Which of the films that contain zinc reaches a given band gap

To find a crystal with a band gap of 2.701 eV, within 0.090 eV, candidates from a set of 12 films that contain zinc are calculated one by one. The calculations use PBEsol in GPAW 26.7.0.

Listed below is the mean nearest-neighbour distance for each candidate, known from calculations carried out earlier.

\begin{tabular}{lrrr}
\hline
candidate & crystal structure & film & mean nearest-neighbour distance (Å) \\
\hline
ZnSiO3(11-20) & R3m & 7.8 Å & 1.7518 \\
Zn2PdPt(110) & Cmcm & 10.4 Å & 2.5649 \\
ZnTe(10-10) & – & 7 Å, Te at the surface & 2.5569 \\
ZnNiSn2(10-10) & – & 7 Å, Sn at the surface & 2.5177 \\
Na4ZnCdS4(001) & I222 & 21.8 Å & 2.5393 \\
ZnCd4Se3S2(100) & Imm2 & 8.3 Å & 2.4423 \\
ZnCdO2(11-20) & R3m & 5.0 Å & 1.9397 \\
Zn3Se2S(10-10) & – & 10 Å, S at the surface & 2.3341 \\
TiZn3(111) & Cu3Au type & 4.5 Å & 2.5678 \\
ZnGeAs2(11-20) & R3m & 6.0 Å & 2.4044 \\
ZnSnO3(0001) & R-3 & 9.4 Å & 1.9740 \\
Ti2Zn(001) & I4/mmm & 21.4 Å & 2.7189 \\
\hline
\end{tabular}

Among films that contain zinc, earlier results suggest that the band gap mostly falls as the mean nearest-neighbour distance rises. The search uses this to choose the next candidate. Na4ZnCdS4(001) is calculated first, with a result of 2.097 eV. The last result is too low, so a crystal with a smaller mean nearest-neighbour distance is next: ZnGeAs2(11-20), whose mean nearest-neighbour distance is 2.4044 Å. It gives 0.000 eV. The result for ZnGeAs2(11-20) moved away from the target, against the rule of thumb. So the mean nearest-neighbour distance is not all that counts, and the search continues. To bring the result up, the search picks a crystal with a smaller mean nearest-neighbour distance: ZnSiO3(11-20) (1.7518 Å). It gives 2.752 eV. The search stops here, since this crystal is the one that was looked for.